**A target density among crystals that contain oxygen**

Which of 9 crystals that contain oxygen has a density of 7.6 g/cm³, within 0.2 g/cm³? Calculations with PBEsol in VASP 6.6.1, one candidate at a time, can find out. Already on hand for all candidates is the mean atomic mass, given below.

```
candidate         structure  mean atomic mass (u)
ZrTaO4               I4_1md                 56.03
KNaTa2O6               Amm2                 52.00
LuSc2TaO7            C222_1                 50.71
RbNaTiO3               C2/c                 34.05
Ba2FeWO6              Fm-3m                 61.03
MgCuO2               Pmn2_1                 29.96
SrIrO3     cubic perovskite                 65.57
Ca2TiPbO6              I4/m                 43.12
Mg4ZrSiO8              C2/m                 24.61
```

A useful pattern holds for crystals that contain oxygen in earlier results: a higher mean atomic mass mostly comes with a higher density. The first candidate is RbNaTiO3, and its density comes out as 3.8 g/cm³. Since the value is below the target, SrIrO3 follows, its mean atomic mass of 65.57 u being higher. It returns 8.8 g/cm³. By a linear estimate from the last two results, the target lies near a mean atomic mass of 58.01 u. The closest remaining candidate is ZrTaO4, at 56.03 u, which yields 7.6 g/cm³. This is the crystal the search was looking for, found after three runs.